Using GPAW with r2SCAN, the search determines the pressure at which the lattice parameter c of Re (hcp) equals 4.408 Å, within a tolerance of 0.003 Å. Calculations are limited to a fixed set of settings, namely 0, 5, 10 and 15 GPa.

The initial run is made at 10 GPa and returns 4.423 Å. The latest result is too high. The next setting is taken from the side indicated by the fact that pressure usually shortens the lattice parameters, so the search proceeds to 15 GPa, where the value is 4.406 Å. The value is close enough to the target, and the workflow ends the search at this point.